### Setting the mean nearest-neighbour distance of LaMnSbO (P4/nmm) through the pressure

Calculations with r2SCAN in the unnamed plane-wave code are used to find the pressure that brings the mean nearest-neighbour distance of LaMnSbO (P4/nmm) to 2.5238 Å, within 0.0020 Å. Calculations are available only at the following settings: 0, 2, 4 and 6 GPa.

The search begins at 0 GPa, with a result of 2.5683 Å.
The result is too high, and because pressure usually brings the atoms closer together, the next setting is 2 GPa. It yields 2.5522 Å.
By a linear estimate, the target lies at about 5.5 GPa. The next run uses the nearest available setting, 6 GPa, and gives 2.5243 Å.
With this value inside the tolerance, the search is complete after three runs.